## Screening crystals that contain bismuth for a given band gap

Among 11 crystals that contain bismuth, which one comes to a band gap of 0.598 eV, within 0.060 eV? To find out, r2SCAN+rVV10 calculations are run in the unnamed plane-wave code, one crystal at a time.

The table below collects the formation energy for every candidate, as found in earlier calculations.

\begin{tabular}{lr}
\hline
candidate & formation energy (eV/atom) \\
\hline
Ca2NbBiO6 (Pmm2) & -2.5486 \\
Bi4TeSO4 (Cmmm) & -1.0526 \\
Ba2TaBiO6 (Fm-3m) & -2.8207 \\
ScFeBi2O6 (R3) & -2.0554 \\
KGe2BiO6 (I-42m) & -1.6652 \\
Bi3SbTe6 (Pm) & -0.2326 \\
NbPb2BiO6 (Pmm2) & -1.8127 \\
Sc2TaBiO8 (I-4) & -2.8266 \\
BiSb3Te2Se4 (Cm) & -0.2642 \\
NbPb2BiO6 (Amm2) & -1.8198 \\
TaPb2BiO6 (P4/mmm) & -1.6750 \\
\hline
\end{tabular}

In previous results for crystals that contain bismuth, the band gap is mostly smaller when the formation energy is higher. That trend guides which candidate to try.

1. The first candidate is Ba2TaBiO6, with a band gap of 2.943 eV.
2. Too high, so a higher formation energy is wanted next. BiSb3Te2Se4, with -0.2642 eV/atom, gives 0.491 eV.
3. Since the value lies below the target, we take Bi4TeSO4, whose formation energy is lower at -1.0526 eV/atom. Its result is 0.605 eV.

So this crystal meets the target 0.598 eV, and no further candidates need to be checked.